To find where the band gap of BiIO (single layer) comes to 1.761 eV, within 0.010 eV, we vary the biaxial strain in its plane and calculate each setting with r2SCAN in VASP 6.6.1. We can compute the crystal only at 0, +0.75, +1.5 and +2.25 %.

The first run, at 0 %, gives 1.893 eV. The search starts at an extreme setting, and the value there is too high. That leaves only one direction to go. Setting +1.5 % comes next and yields 1.762 eV. That is within the tolerance, so the search stops here.